For Ga3InTe2Se2 (P3m1), I searched for the biaxial strain in the (0001) plane that gives a volume per atom of 27.79 Å³ within 0.05 Å³, using calculations with PBE+D3(BJ) in GPAW. The settings available to me were -2.4, -1.6, -0.8 and 0 %, and no others.

I started at 0 % and got 28.46 Å³. The value so far was too high. Since stretching a crystal usually gives it more volume, I moved to -1.6 %, which gave 27.80 Å³. Since this lies within the tolerance, I took it as the final result and stopped.